**Locating the strain along [111] under uniaxial stress at which Cu2O (Pn-3m) reaches a target transverse strain**

For Cu2O (Pn-3m), we search for the strain along [111] under uniaxial stress that brings the transverse strain to -0.682 % within 0.100 %. Each run is a PBE calculation in SIESTA. For this question the available settings are -3, -1.5, +1.5 and +3 %. Intermediate values cannot be run.

A first run at +3 % yields -1.554 %. The result so far is too low, and a crystal that is stretched in one direction usually shrinks across it. On that basis the search continues with +1.5 %, which returns -0.691 %. The result lies within the tolerance, which completes the search after two runs.